# Search over pressure for a chosen change in volume per atom of HgSnPb2 (Cm)

We want the pressure at which HgSnPb2 (Cm) has a change in volume per atom of -6.283 %, to within 0.400 %. To find it we run PBEsol in the unnamed code at several settings. The setup allows runs at 1.5, 3, 4.5 and 6 GPa and at nothing in between.

A first calculation at 1.5 GPa yields -2.784 %. Because the first run already used an extreme setting and its value was too high, the search can only move in one direction. We tried 4.5 GPa next, which gives -7.315 %. The target lies between the results at 1.5 GPa and 4.5 GPa, so the next run is at 3 GPa, between the two. It gives -5.183 %. Between the neighbouring settings 3 GPa and 4.5 GPa the result passes through -6.283 %, but neither run lands within the tolerance. The nearest is 4.5 GPa with -7.315 %. A straight line between the two results puts the crossing at about 3.8 GPa. No setting is found.